**The density across crystals that contain silicon and a match to the target**

Here is how I searched 13 crystals that contain silicon for a density of 4.016 g/cm³, to within 0.200 g/cm³. Each candidate was calculated separately with PET-OMAD-S in UPET 0.3.1. I already had the mean atomic mass for all of them:

```
candidate    structure  mean atomic mass (u)
Ta2VSi3C6         P3m1                    47
HfSi2O6             C2                    37
Ir6Si2Ge           P-6                   142
ZrTaSi2         Pmc2_1                    82
Si5Ge6Sn          Pmm2                    58
SiSn3O8           Cmmm                    43
Zn4SiGe3As8         C2                    69
HfSi2           I4/mmm                    78
Mg6SiTe2C        Fm-3m                    44
In4SiO8           C2/m                    47
Co3PtSi4            R3                    61
Ti3Mo3Si4         Amm2                    54
Si5GeN8             Pm                    23
```

Earlier results for crystals that contain silicon show that those with a higher mean atomic mass mostly have a higher density, so I used that to guide my choice. I began with Ta2VSi3C6 and found a density of 6.704 g/cm³. Too high. Next I took Si5GeN8, whose mean atomic mass is lower (23 u), and got 3.575 g/cm³. Following a straight line through the last two results, the target lies at a mean atomic mass of about 26 u. The nearest crystal left is HfSi2O6 (37 u), and its result was 3.927 g/cm³. That makes this the crystal I was after, matching 4.016 g/cm³ closely enough.